Using UPET with PET-OMAD-S, we search for the pressure that gives ZrNbRu2Si2 (Pm) a density of 8.204 g/cm³, accepting any result within 0.020 g/cm³ of this value. Within the present set of calculations, the setting can take only the values 0, 2, 4, 6 and 8 GPa, and values in between are not accessible.

At 0 GPa, the starting point of the search, the result is 8.155 g/cm³. As the current result is too low and pressure raises the density, the search continues on the side this indicates, with 2 GPa. That run gives 8.235 g/cm³. The target of 8.204 g/cm³ is bracketed by the results for 0 GPa and 2 GPa, two neighbouring settings, but both remain outside the tolerance. Of the two, 2 GPa comes closest with 8.235 g/cm³. Linear interpolation suggests that the target would be met at about 1.2 GPa.